I wanted to find the strain along [001] under uniaxial stress at which the band gap of ZnCd3Te2Se2 (Cm) reaches 1.256 eV, within 0.005 eV, using HSE06@PBE calculations in GPAW 26.7.0. The geometries come from a prior relaxation with r2SCAN. I can only run calculations at the following settings: -3, -2, -1 and 0 %.

I began with a run at 0 %, which gave 1.182 eV.

Because the first result was too low at the extreme setting, only one side of the range is left to search. I took −1 % next and obtained 1.221 eV.

From a straight line through the last two runs I expected the target near −1.9 %. The run at −2 %, the nearest setting, gave 1.257 eV.

The result lies within the tolerance of the target, so no further runs are needed.